**Finding the biaxial strain in the (0001) plane that gives FeSn (P6/mmm) a set mean nearest-neighbour distance**

The task is to set the biaxial strain in the (0001) plane so that the mean nearest-neighbour distance of FeSn (P6/mmm) is 2.69 Å, give or take 0.01 Å. We use PET-OMat-S calculations in UPET 0.3.1. The runs are limited to -1.2, 0, +1.2 and +2.4 %.

The first run is at 0 %. It gives 2.67 Å. The result was too low, so the setting had to change. From physics, stretching a crystal usually moves its atoms apart. This points to +1.2 %, which gave 2.69 Å. This result is within the tolerance. The search took two runs in total.